**Finding a crystal with a chosen maximum atomic spin moment among crystals of space group Cmcm**

Using VASP with PBE+U, we calculate the maximum atomic spin moment of one candidate at a time until one of the 11 crystals of space group Cmcm comes within 0.2 μB of 6.6 μB. The table below lists the volume per atom of each candidate, taken from earlier calculations.

```
candidate  volume per atom (Å³)
KHfCoF7                    14.5
Gd3GaCo3                   19.5
RbNaMnO3                   14.9
Fe4O3F5                    11.7
KHfNiF7                    14.5
Gd2Ga9Co3                  16.1
EuCo5As3                   14.7
CsGdZnSe3                  31.9
K2EuIn7                    31.2
Na4Li2VO5                  12.3
K2GdIn7                    30.0
```

The search is guided by a trend seen in earlier results for crystals of space group Cmcm, where a larger volume per atom mostly goes with a larger maximum atomic spin moment.

1. We start with CsGdZnSe3. Its maximum atomic spin moment is 6.9 μB.
2. To bring the result down, we pick a crystal with a smaller volume per atom, namely K2EuIn7 at 31.2 Å³. The calculation gives 6.8 μB.

This crystal meets the target of 6.6 μB within the tolerance, so it is the one we were looking for. The search took two runs.